**Dependence of the shortest interatomic distance of InSb (zinc blende) on uniaxial strain along z**

At what uniaxial strain along z does the shortest interatomic distance of InSb (zinc blende) come to 2.828 Å, within 0.002 Å? Calculations with PBEsol in the unnamed code answer this. Values exist only at -1.5, -1, -0.5, 0, +0.5, +1, +1.5, +2, +2.5 and +3 %, with no intermediate settings.

Run one, at 0 %, gives 2.823 Å. It is known that stretching a crystal usually moves its atoms apart. As the value obtained so far is too low, +1.5 % is chosen next and yields 2.837 Å. A linear estimate places the target at about +0.54 %. The run at the nearest setting, +0.5 %, yields 2.827 Å. The target of 2.828 Å is thus met within the tolerance.